Task: find the strain along [100] under uniaxial stress at which the minimum direct gap of V2MoO8 (Cmm2) reaches 1.39 eV, within 0.01 eV. Calculations with PBEsol in CP2K 2026.2 answer this. Geometries come from an earlier relaxation with r2SCAN. Permitted settings for the runs are -1, 0, +1 and +2 %. Intermediate values are not available.

The first run, at +1 %, gives 1.35 eV. The value is below target. To find the direction, the next run is at -1 %: 1.44 eV.

A straight-line estimate gives about +0.1 %. The nearest setting, 0 %, yields 1.39 eV. That meets the target within the tolerance. The search stops here after three runs.

The following table summarizes each run in the sequence in which it was carried out.

```json
[
  {"strain (%)": 1, "minimum direct gap (eV)": 1.35},
  {"strain (%)": -1, "minimum direct gap (eV)": 1.44},
  {"strain (%)": 0, "minimum direct gap (eV)": 1.39}
]
```